Which of the crystals that contain tin reaches the wanted elastic constant C11?

Which of 12 crystals that contain tin has an elastic constant C11 of 80.97 GPa, within 9.00 GPa? We calculate the elastic constant C11 one candidate at a time with PBE in VASP. For each candidate, we already know the volume per atom from previous calculations. The table collects these values.

\begin{tabular}{lrr}
\hline
candidate & structure & volume per atom (Å³) \\
\hline
TiSnPb2O6 & Fm-3m & 13.3 \\
Tl2SnAs2S6 & P-3 & 27.0 \\
K2SnF6 & P-3m1 & 16.6 \\
SiSn & P-6m2 & 27.8 \\
Si4SnC5 & P3m1 & 11.6 \\
LiTiSnSbO6 & R3 & 12.2 \\
Si2Sn & I-4m2 & 25.2 \\
Ni2CuSn & F-43m & 13.5 \\
CaSnSO2 & P4/mmm & 17.1 \\
MgZnSn2O6 & R3 & 11.8 \\
Cs2SnH6O6 & R-3 & 13.6 \\
GeSnN2 & R3m & 17.9 \\
\hline
\end{tabular}

Earlier results for crystals that contain tin show that those with a larger volume per atom mostly have a lower elastic constant C11. We use this to guide the choice.

1. We start with CaSnSO2, which gives 250.51 GPa.
2. We need a lower result, so we take Tl2SnAs2S6, with a larger volume per atom of 27.0 Å³. The calculation gives 67.10 GPa.
3. From the last two points, a straight line gave about 26.3 Å³ for the volume per atom at the target. Si2Sn, with 25.2 Å³, was nearest among those left and gave 128.24 GPa.

After three runs, no remaining candidate has a volume per atom between 25.2 Å³ and 27.0 Å³, which is where the results and the search rule put the wanted crystal. The closest result comes from Tl2SnAs2S6, with 67.10 GPa.